The substitution energy of tin-doped crystals and the search for a specified value

Among 10 tin-doped crystals, one with a substitution energy within 0.1 eV of 4.5 eV is sought. Calculations are performed with PBEsol in VASP for a single candidate at a time.

Earlier calculations provide the distance to the site's neighbours for every candidate, as given in the following table.

```
candidate  crystal structure                      defect  mean distance to neighbours (Å)
Al3Cu                   C2/m  Sn-doped, cell of 36 atoms                             2.90
La3Al11                 Immm  Sn-doped, cell of 28 atoms                             3.14
ZnSiSb2                  R3m  Sn-doped, cell of 52 atoms                             2.86
LaInPd2             P6_3/mmc  Sn-doped, cell of 32 atoms                             2.76
AlGaSbP                  R3m  Sn-doped, cell of 28 atoms                             2.73
Sb2Te3                  C2/m  Sn-doped, cell of 30 atoms                             3.11
AlGa2AsP2               P3m1  Sn-doped, cell of 24 atoms                             2.58
GaBN2                   P3m1  Sn-doped, cell of 48 atoms                             2.06
AgP2                  P2_1/c  Sn-doped, cell of 24 atoms                             2.66
CaCd2P2                P-3m1  Sn-doped, cell of 30 atoms                             2.90
```

For tin-doped crystals, earlier results indicate that the substitution energy is mostly lower where the distance to the site's neighbours is larger. This trend is used to choose the next candidate.

The search begins with Sn-doped CaCd2P2, which gives 1.6 eV. The value is below the target. A smaller distance to the site's neighbours is therefore sought, and Sn-doped GaBN2 (2.06 Å) is calculated next, giving 4.5 eV. This crystal therefore meets the target of 4.5 eV, and the search concludes after two runs.